## Target effective electron mass: a search among crystals of space group P3m1

Search over 10 crystals of space group P3m1. Target effective electron mass: 0.24 mₑ within 0.02 mₑ. Each candidate is a separate r2SCAN calculation in GPAW. Geometry relaxation was done separately, using PBEsol. The minimum direct gap of each candidate is known from earlier calculations. The table below lists them.

<table>
<tr><th>candidate</th><th>minimum direct gap (eV)</th></tr>
<tr><td>YScInN3</td><td>2.45</td></tr>
<tr><td>MgHg2Te3</td><td>0.36</td></tr>
<tr><td>MgZnCd2O4</td><td>0.48</td></tr>
<tr><td>MgZn2Te3</td><td>1.96</td></tr>
<tr><td>GaInBP3</td><td>0.41</td></tr>
<tr><td>MgCd2Te3</td><td>1.66</td></tr>
<tr><td>AlGa2Sb3</td><td>0.72</td></tr>
<tr><td>AlBN2</td><td>5.56</td></tr>
<tr><td>MgZnSe2</td><td>2.27</td></tr>
<tr><td>Ga2InAsP2</td><td>1.19</td></tr>
</table>

The search relies on earlier results for crystals of space group P3m1. In these, the effective electron mass is mostly larger where the minimum direct gap is larger. The first candidate is MgHg2Te3. Its effective electron mass comes out as 0.04 mₑ. The result is below the target. MgZnSe2 has a larger minimum direct gap (2.27 eV) and is tried next. It gives 0.16 mₑ. The value is too low, so the search moves to a larger minimum direct gap. YScInN3 has 2.45 eV, and its result is 0.49 mₑ. End of search. The minimum direct gap of the wanted crystal should be between 2.27 eV and 2.45 eV. That estimate rests on the results and on the search rule. No untried candidate falls in this range. The closest result came from MgZnSe2: 0.16 mₑ. Total: three runs.